### Finding the strain along [100] under uniaxial stress at which TiSi2 (Fddd) reaches a target uniaxial stress

The aim of this numerical experiment is to find the strain along [100] under uniaxial stress at which the uniaxial stress of TiSi2 (Fddd) reaches 2.07 GPa, within 0.40 GPa, using PBE calculations in VASP. Runs are available at -1.5, -0.75, +0.75 and +1.5 % and at no other setting.

A first calculation at +1.5 % gives a value of 3.99 GPa. As the current result is too high and more stretching needs more tensile stress, the search continues on the side this indicates, with +0.75 %. That run gives 2.03 GPa.

With this value inside the tolerance, the search is complete after two runs. If the runs are interpolated, the setting at which the value is exactly 2.07 GPa comes to about +0.765 %.